The aim was to find the biaxial strain in the (110) plane for which the minimum direct gap of CdSe (zinc blende) equals 1.77 eV within 0.01 eV. All runs used G0W0@HSE06 in VASP. Structural relaxation had been carried out beforehand using HSE06. Calculations are available only at the following settings: 0, +0.8, +1.6 and +2.4 %.

An initial calculation at 0 % yields 1.84 eV. The first run used the extreme setting and returned a value that was too high. This left settings on a single side of it, of which +1.6 % was tried next. The result was 1.70 eV. Drawing a straight line through the two most recent runs gives an estimate of about +0.80 %. The nearest setting available is +0.8 %, which yields 1.77 eV. This lies within the tolerance of the target value, and the search therefore stops here.